Calculations with PBE0@PBE (GPAW) were used to establish which biaxial strain in the (001) plane brings the band gap of ZnSn3O4 (Pmm2) to 2.09 eV, with a tolerance of 0.02 eV. All crystal structures were relaxed beforehand with PBE+D3(BJ). At 0, +1, +2 and +3 %, and at no other setting, runs could be performed.

At 0 %, the initial value is 1.64 eV. Here the opening run sat at a limit of the range and came out too low. The search therefore turns to the remaining side, where +2 % gives 1.95 eV.

The linear estimate based on the last two runs is about +2.9 %. Running at the nearest available setting, +3 %, yields 2.10 eV. With this value inside the tolerance, the search is complete.

For reference, the runs discussed above are summarized below in chronological order.

```
strain (%)	band gap (eV)
0	1.64
2	1.95
3	2.10
```